At which biaxial strain in the (100) plane does the in-plane stress of Ni8Si7Ge (Pm) come to −2.36 GPa, within 0.50 GPa? Calculations with MACE-MPA-0 in MACE are used to answer this. Runs can be performed at -2, -1, +1 and +2 %, and at no other setting.

The search starts at +1 %, with a result of 2.28 GPa. It is known that more stretching needs more tensile stress. As the value was too high, the search moved to −1 %, and the result was −2.55 GPa. This lies within the tolerance of the target value, and the search ends here.